A mean nearest-neighbour distance of 2.4016 Å, within 0.0100 Å, is sought among 13 crystals of four elements. Candidates are calculated one after another with RPBE in VASP.

The mean atomic mass of each candidate is already known. It is listed below.

\begin{tabular}{lrr}
\hline
candidate & structure & mean atomic mass (u) \\
\hline
ZrHfPb2O6 & R3m & 78.0 \\
MgSiSbN & P3m1 & 47.0 \\
Ta3NbV2N6 & P3 & 68.5 \\
GaInBiP & P3m1 & 106.1 \\
AlFe2BiO6 & R3 & 44.4 \\
BaSrTi2O6 & Fm-3m & 41.7 \\
LaAl2BiO6 & R32 & 49.8 \\
ZrHf2TiN4 & I-4m2 & 69.0 \\
CdGeAsN & P3m1 & 68.5 \\
ZrHf2TaN4 & I-4m2 & 85.6 \\
NbBiN2Cl2 & Cmmm & 66.8 \\
ZrNb2V3N6 & P3m1 & 42.8 \\
Ni3Pt3SiGe2 & Pm & 103.9 \\
\hline
\end{tabular}

Earlier results for crystals of four elements show that those with a higher mean atomic mass mostly have a larger mean nearest-neighbour distance. This trend guided the choice of candidates.

BaSrTi2O6 is calculated first. Its mean nearest-neighbour distance comes out as 2.1770 Å.

This is too low. A crystal with a higher mean atomic mass is next. This is Ta3NbV2N6, with a mean atomic mass of 68.5 u. It gives 2.0539 Å.

The result for Ta3NbV2N6 moved away from the target. This goes against the rule of thumb. The mean atomic mass is not all that counts. The search continues. Since the value is too low, the next candidate should have a higher mean atomic mass. GaInBiP (106.1 u) is chosen and gives 2.6616 Å.

A straight line through the last two results puts the target at a mean atomic mass of about 90.0 u. Of the remaining candidates, ZrHf2TaN4 comes nearest, with 85.6 u. It gives 2.2564 Å.

The value is too low. The search moves to a higher mean atomic mass. Ni3Pt3SiGe2, with 103.9 u, gives 2.4068 Å.

This crystal is therefore the one sought.